At what pressure does the volume per atom of BN (zinc blende) come to 5.70 Å³ within 0.01 Å³? I determined this with PET-OMAD-S calculations in UPET. The available runs cover 0, 5, 10 and 20 GPa and nothing in between.

The run at 0 GPa comes out at 5.85 Å³. With the value too high, I used what is known from physics: pressure lowers the volume per atom. That pointed me to 5 GPa, and the run gave 5.78 Å³. From a straight line through the last two runs I expect the target near 10.7 GPa, so I go to 10 GPa, the closest available. The result is 5.70 Å³. This result meets the target within the tolerance, and three runs were enough.